The aim is to find the biaxial strain in the (110) plane at which the in-plane stress of Al5In2As7 (I-4m2) reaches 2.508 GPa, within 0.300 GPa. This is determined by calculations with PBEsol in VASP. Calculations are available only at the following settings: -3, -1.5, +1.5 and +3 %.

Run 1 is made at +1.5 % and gives 1.380 GPa. It is known that more stretching needs more tensile stress. As the value was too low, the search moved to +3 %, and the result was 2.622 GPa. This lies within the tolerance of the target value, and the search ends here. Interpolation between the runs gives about +2.86 % as the setting for exactly 2.508 GPa.